Using LDA in SIESTA 5.4.2, we determine the biaxial strain in the (110) plane at which InSb (zinc blende) attains a volume per atom of 34.449 Å³, to within 0.060 Å³. We compute this quantity only at -1, 0, +1 and +2 %.

A first calculation at 0 % gives 34.012 Å³. The value so far is too low. Since stretching a crystal usually gives it more volume, the next run uses +2 %, which gives 34.891 Å³. A linear estimate from the last two runs puts the target near +1.0 %, so we run at +1 %, the closest available setting, and obtain 34.432 Å³. With this value inside the tolerance around the target of 34.449 Å³, the search concludes.

For reference, the table below gives each run in chronological order.

| strain (%) | volume per atom (Å³) |
|---|---|
| 0 | 34.012 |
| 2 | 34.891 |
| 1 | 34.432 |